Which of these 9 crystals that contain gallium reaches a minimum direct gap of 0.651 eV, within 0.050 eV? We find out by running vdW-DF-cx in SIESTA 5.4.2 on one candidate after another. The structures used here had already been relaxed with PBE+D3(BJ).

The table below gives the mean atomic mass of each candidate, which is known beforehand.

| candidate | mean atomic mass (u) |
|---|---|
| Ga8Te3Se3S2 (P3m1) | 78 |
| GaInSeS (P3m1) | 74 |
| GaInS2 (P-6m2) | 62 |
| GaN (rock salt) | 42 |
| AlGa7P8 (P-6m2) | 48 |
| HfGa2CdO6 (P-3m1) | 53 |
| Ga3SeS2 (C2/m) | 59 |
| GaB3PN3 (Pmm2) | 22 |
| GaN (P6_3mc) | 42 |

For crystals that contain gallium, earlier results suggest a simple rule: a higher mean atomic mass mostly means a smaller minimum direct gap. We follow it here. First up is GaB3PN3, with a minimum direct gap of 1.600 eV. Since the result is above the target, we pick GaN (rock salt), with a higher mean atomic mass of 42 u. Result: 2.666 eV. For GaN (rock salt), the value went the wrong way despite the rule of thumb. Clearly the mean atomic mass does not decide everything, and the search continues. Since the result is above the target, we pick Ga8Te3Se3S2, with a higher mean atomic mass of 78 u. Result: 0.229 eV. The last two results, joined by a straight line, suggest a mean atomic mass of about 72 u. Nearest among the rest is GaInSeS with 74 u, and it comes out at 0.685 eV. This is the crystal we were looking for, found after four runs.